We determine, with HSE06@PBE calculations in GPAW, the biaxial strain in the (001) plane that brings the band gap of Al3Ga5N8 (Cm) to 3.974 eV within 0.020 eV. The crystal structures were relaxed beforehand with PBE. Calculations are available only at -2.4, -1.2, 0, +1.2 and +2.4 %.

The first run, at 0 %, gives 3.824 eV. This is too low, and one run does not show in which direction to go, so a second run is made at -2.4 %. It gives 3.975 eV. The target value 3.974 eV is reached within the tolerance, which ends the search.